### Tuning the volume per atom of LuN (rock salt) through the biaxial strain in the (001) plane

To find the biaxial strain in the (001) plane at which LuN (rock salt) attains a volume per atom of 13.588 Å³, within 0.030 Å³, we performed a series of PET-OMat-S calculations with UPET 0.3.1. Since runs are possible only at -0.8, 0, +0.8 and +1.6 %, the answer is restricted to these values.

The search started from 0 %, which gives a value of 13.428 Å³. It is known that stretching a crystal usually gives it more volume. As the current result was too low, this pointed to +1.6 % as the next setting, and the run there gave 13.775 Å³.

From a linear estimate through the previous two runs, the target should lie at about +0.74 %. The closest setting that can be used is +0.8 %, and it gives 13.603 Å³. This is close enough to the target of 13.588 Å³ to fall within the tolerance, which ended the search.